Our aim is to find the biaxial strain in the (10-10) plane at which Ti4C3 (R-3m) has a density of 4.240 g/cm³, within 0.009 g/cm³. To this end we carry out a series of PET-OMAD-S calculations in UPET. The calculations, however, can be carried out only at -3, -1.5, 0, +1.5 and +3 %, so any answer has to come from among these settings.

The first run, at -1.5 %, gives 4.373 g/cm³. So far the result is too high. Physics tells us that stretching a crystal usually lowers its density, and following that hint we move to +1.5 %, where the value comes out at 4.277 g/cm³. A straight line through the last two runs reaches the target at about +2.7 %. The nearest available setting is +3 %, which gives 4.245 g/cm³. The result therefore lies close enough to the target of 4.240 g/cm³, and we stop after three runs.